Bi2S3 (single layer): biaxial strain in its plane required for a target minimum direct gap

Runs with PBEsol in the unnamed code are used to locate the biaxial strain in its plane at which the minimum direct gap of Bi2S3 (single layer) equals 1.403 eV, within 0.010 eV. The calculations can be done at -2, -1, 0, +1 and +2 % and at no other settings.

Initial setting 0 %. Result: 1.514 eV. Too high. One run does not show which way to go, so a second run at +2 %: 1.377 eV. Bracket 0 % to +2 %. Intermediate run at +1 %: 1.450 eV. +1 % and +2 % are adjacent settings. The target 1.403 eV lies between their results, but neither is within tolerance. Closest: +2 %, with 1.377 eV. Linear interpolation between the two reaches the target at about +1.6 %.

Each of the runs above appears in the following table, earliest first.

```
strain (%),minimum direct gap (eV)
0,1.514
2,1.377
1,1.450
```